# A search of crystals that contain cadmium by formation energy

Among 10 crystals that contain cadmium, I searched for one with a formation energy of -0.420 eV/atom, within 0.040 eV/atom. The calculations used PBEsol in Quantum ESPRESSO, one candidate per run. From earlier calculations we have the volume per atom for each candidate:

| candidate | volume per atom (Å³) |
|---|---|
| Cd3HgTeSe3 (P3m1) | 29.86 |
| CdPbTeSe (P3m1) | 36.67 |
| CaHfCd4Sb4 (P2/m) | 26.15 |
| CdSe (NiAs type) | 22.64 |
| Al2CdSO3 (R-3m) | 12.34 |
| Zn2Cd3TeS4 (I-4m2) | 24.03 |
| Cd3HgTe2Se2 (P3m1) | 31.39 |
| Ga2CdSe4 (I-4) | 25.13 |
| Cd2As2O7 (C2/m) | 13.93 |
| Ba2CdHgS4 (Pmn2_1) | 26.40 |

Earlier results for crystals that contain cadmium show that those with a larger volume per atom mostly have a higher formation energy. I used that to choose among the candidates. Zn2Cd3TeS4 came first. Its formation energy is -0.600 eV/atom. The value is too low. Next came Ba2CdHgS4, with a larger volume per atom of 26.40 Å³. That gives -1.295 eV/atom. Ba2CdHgS4 took the result further from the target. That shows the volume per atom is only a rough guide. To raise the value, CdPbTeSe is calculated (volume per atom 36.67 Å³, larger): -0.313 eV/atom. That is too high. So the next candidate has a smaller volume per atom: Cd3HgTe2Se2, at 31.39 Å³. It gives -0.370 eV/atom. The value is too high. Next came Cd3HgTeSe3, with a smaller volume per atom of 29.86 Å³. That gives -0.421 eV/atom. That matches the target of -0.420 eV/atom. The search ends with this crystal, after five runs.